### Strain along [1-100] under uniaxial stress required for a target density in GaN (wurtzite)

This entry documents a search for the strain along [1-100] under uniaxial stress at which GaN (wurtzite) attains a density of 6.03 g/cm³ (tolerance 0.01 g/cm³), using WC in Quantum ESPRESSO 7.5. Calculations are available only at the following settings: -1, 0, +1 and +2 %.

At 0 %, the initial calculation yields 6.09 g/cm³.

As stretching a crystal usually lowers its density, and the value obtained so far was too high, the search continued with +2 %. The result was 6.03 g/cm³. This is within the tolerance, and the search ends here.